The question was at which biaxial strain in the (0001) plane the in-plane stress of AlN (wurtzite) reaches -10.00 GPa, within 0.90 GPa. We answered it with PBE calculations in VASP 6.6.1. The possible settings were -2, -1, +1 and +2 %, and runs were restricted to these.

At +1 %, the first calculation gave 4.31 GPa. Because more stretching needs more tensile stress and the last result was too high, the next setting followed directly: -1 %. Its run gave -4.68 GPa. The last two runs, joined by a straight line, pointed to about -2.2 %. The next run was at -2 %, the nearest available setting, and gave -9.75 GPa. This was within the tolerance, so the search ended after three runs.